## Finding the biaxial strain in its plane that gives VWS4 (single layer) the wanted mean nearest-neighbour distance

At what biaxial strain in its plane does the mean nearest-neighbour distance of VWS4 (single layer) come to 2.391 Å, within 0.002 Å? This is settled by calculations with UPET 0.3.1 using PET-OMat-S. It should be kept in mind that the available settings are limited to -3, -1.5, 0, +1.5 and +3 %.

At 0 %, the initial calculation yields 2.377 Å. The result so far was too low, and since stretching a crystal usually moves its atoms apart, the next run used +1.5 %, which gave 2.390 Å. The result is therefore close enough to the target, and the search concluded after two runs.